### Setting pressure so that YSc4GaN6 (P4mm) has the wanted volume per atom

Search over pressure for YSc4GaN6 (P4mm): the volume per atom should come to 11.319 Å³ within 0.030 Å³. Calculations: PBEsol, VASP. Calculations can be done at 0, 3, 6 and 9 GPa only.

Initial setting 0 GPa gives 11.593 Å³.

So far the result is too high. Because pressure lowers the volume per atom, the search moves to 6 GPa. The result there is 11.250 Å³.

The target sits between 0 GPa and 6 GPa, so 3 GPa is next. Result: 11.415 Å³.

No available setting is within the tolerance. Between the neighbouring settings 3 GPa and 6 GPa the result passes 11.319 Å³, but neither value is near enough. 6 GPa is closer and gives 11.250 Å³. Drawing a straight line between the two results gives about 4.7 GPa as the crossing point.